Here the question was which of 15 crystals that contain lead reaches a band gap of 2.179 eV, to within 0.080 eV. The candidates were done one after another with PBEsol in Quantum ESPRESSO.

Previous calculations provide the formation energy of all candidates, as follows:

| candidate | structure | formation energy (eV/atom) |
|---|---|---|
| Sn2Pb4Sb2O13 | Imm2 | -1.466 |
| Cs2GePbI6 | Fm-3m | -1.102 |
| CaLi4Ta4PbO14 | Cmmm | -2.671 |
| GePbC2 | P-4m2 | 1.009 |
| LaPb2BiO6 | R-3 | -1.618 |
| Li2PbBiN | P4mm | -0.040 |
| GeSnPb3 | R3m | 0.265 |
| Si3Ge2PbC2 | Cm | 0.325 |
| PbO2 | Pbcn | -0.914 |
| ZnPbS2 | R-3m | -0.508 |
| VPb3 | Pm-3n | 0.477 |
| TiAl2PbO6 | P4/mmm | -2.274 |
| Al3Pb | Cu3Au type | 0.273 |
| CaLiNbPbO6 | F-43m | -2.022 |
| CdPb2Se3 | P-3m1 | -0.509 |

Among crystals that contain lead, a higher formation energy has mostly gone with a smaller band gap in earlier results. I used that to guide the choice.

I started with Si3Ge2PbC2, which gives 0.000 eV.

Since the value falls short, the next candidate is CaLi4Ta4PbO14, whose formation energy of -2.671 eV/atom is lower. The result is 2.145 eV.

That is close enough to 2.179 eV, so the search stops with this crystal.